Our aim was to tune the biaxial strain in the (0001) plane until the mean nearest-neighbour distance of GaInSb2 (R3m) came within 0.001 Å of 2.727 Å. All runs were done in UPET with PET-OMat-S. Only the settings -2.25, -1.5, -0.75 and 0 % were possible for the runs.

At 0 %, the result is 2.741 Å. Our current value is too high. From physics we expect that stretching a crystal usually moves its atoms apart. Following that, we chose -0.75 %, and it gave 2.734 Å. From a straight line through the last two runs we expect the target at about -1.50 %. The nearest setting is -1.5 %, giving 2.727 Å. We stopped here, since this result is within the tolerance. In total the search took three runs.